We looked for the thickness of a hydrogen-capped film with (10-10) faces that brings the ionisation energy of SiSn (P-3m1) to 4.392 eV, with a tolerance of 0.020 eV, using PBEsol in VASP 6.6.1. The calculations could be done at 3.7, 7.3, 11 and 14.7 Å only.

At 7.3 Å, the result is 4.587 eV. Since this is too high and we do not yet know which way the value changes, we also ran 11 Å, which gives 4.457 eV. We moved in the right direction, just not far enough. Going on to 14.7 Å gives 4.391 eV. This is close enough to 4.392 eV, and we are done after three runs.